Crystals of space group P-43m that contain arsenic: selection by bulk modulus

Among 8 crystals of space group P-43m that contain arsenic, we look for one with a bulk modulus of 62 GPa ± 1 GPa. Candidates are calculated one by one with PET-OMat-S in UPET.

Table: volume per atom for each candidate, from earlier calculations.

```
candidate,volume per atom (Å³)
In4SbAs3,31.3
In4AsP3,27.2
Ga4Sb3As,28.4
Ga4SbAs3,25.4
Mg3Pt3As4,21.6
Al4SbAs3,25.2
Ga3InAs4,25.3
Al4Sb3As,28.5
```

Since earlier results for crystals of space group P-43m that contain arsenic mostly pair a larger volume per atom with a lower bulk modulus, the search is guided by the volume per atom.

The first candidate is In4AsP3. Its bulk modulus comes out as 55 GPa. To raise the result, the next crystal has a smaller volume per atom: Ga3InAs4, 25.3 Å³, giving 57 GPa. The result is below the target. A smaller volume per atom is needed, so Al4SbAs3 (25.2 Å³) comes next and gives 62 GPa. This is the crystal sought, and the search stops here after three runs.